Finding a crystal with a chosen electron affinity among films with (11-20) faces

Which of 14 films with (11-20) faces has an electron affinity of 5.3 eV, within 0.1 eV? To find out, the electron affinity was calculated for one candidate after another with LDA in CP2K. The crystal structures had already been relaxed with r2SCAN before these calculations were done.

Values of the band gap from earlier calculations are available for all the candidates and are listed in the table.

| candidate | crystal structure | film | band gap (eV) |
|---|---|---|---|
| Zn2CdSe3(11-20) | P3m1 | 4.1 Å | 2.21 |
| Zn2Cd2HgS5(11-20) | R3m | 6.0 Å | 1.82 |
| ScTlS2(11-20) | P6_3/mmc | 3.7 Å | 2.42 |
| RbSbF6(11-20) | R-3 | 7.7 Å | 5.14 |
| MgZn2Se3(11-20) | P3m1 | 4.1 Å | 2.49 |
| MgS2(11-20) | R-3m | 5.9 Å | 0.77 |
| Pb5Se2S3(11-20) | R-3m | 4.2 Å | 1.47 |
| La2ZnNiO6(11-20) | R-3 | 5.5 Å | 0.22 |
| Al2O3(11-20) | R3m | 9.1 Å | 3.32 |
| Cd5Te4S(11-20) | R3m | 4.5 Å | 2.05 |
| ScGaCu2O4(11-20) | P-3m1 | 7.7 Å | 0.90 |
| Al2InBP4(11-20) | P3m1 | 5.6 Å | 0.30 |
| ZnS(11-20) | R3m | 3.8 Å | 3.03 |
| AlInO3(11-20) | R3m | 9.7 Å | 1.26 |

The choice of candidates was guided by earlier results for films with (11-20) faces, in which a larger band gap is mostly accompanied by a smaller electron affinity.

I began with MgS2(11-20), which gives 4.0 eV. The value is below the target, so the next candidate has a smaller band gap. This is La2ZnNiO6(11-20) (0.22 eV), which gives 6.0 eV. The last two results give a linear estimate of about 0.41 eV for the band gap. Among those left, Al2InBP4(11-20) comes nearest at 0.30 eV, and its result is 4.9 eV. The search therefore ended without a match. On the basis of the results so far and the rule guiding the search, the crystal being sought should have a band gap between 0.22 eV and 0.30 eV, yet none of the untried candidates falls within that range. The closest result was that of Al2InBP4(11-20), at 4.9 eV.